### Picking, from crystals of space group I-4, a crystal with a chosen minimum direct gap

Among 9 crystals of space group I-4, we search for one with a minimum direct gap of 2.9 eV within 0.1 eV, calculating each candidate separately with LAK in VASP 6.6.1. Before these calculations, all structures were relaxed with a different method, PBE.

The mean atomic mass of each candidate is already known and listed below.

| candidate | mean atomic mass (u) |
|---|---|
| ScAl2InN4 | 34 |
| LaScTa2O8 | 56 |
| TaNbAl2O8 | 38 |
| KIn2AgSe4 | 87 |
| AlGaCu2Te4 | 92 |
| ZrHfGe2O8 | 45 |
| AlGaCu2Se4 | 67 |
| VBi2SbO8 | 60 |
| VBi2AsO8 | 56 |

Earlier results for crystals of space group I-4 show that those with a higher mean atomic mass mostly have a smaller minimum direct gap. This guides the choice of the next candidate.

Starting with KIn2AgSe4, the calculation gives a minimum direct gap of 1.2 eV. Too low, then. Next is VBi2SbO8, whose mean atomic mass of 60 u is lower, and it yields 2.9 eV. Since this crystal meets the target, the search is complete after two runs.